**Control of mean nearest-neighbour distance in SnSe2 (CdI2 type) by biaxial strain in the (0001) plane**

The task is to find the biaxial strain in the (0001) plane at which SnSe2 (CdI2 type) has a mean nearest-neighbour distance of 2.719 Å, to within 0.002 Å. Calculations with LDA+SOC, run in VASP 6.6.1, are used for this. Only the settings -2, -1, 0, +1 and +2 % can be computed.

Starting at 0 %, the calculation gives 2.707 Å. So far the value is too low. It is known that stretching a crystal usually moves its atoms apart. The search therefore moves to +2 %, with the result 2.729 Å. A linear estimate gives about +1.1 %. The next run uses the nearest available setting, +1 %, and yields 2.718 Å. This is within the tolerance, so the search ends.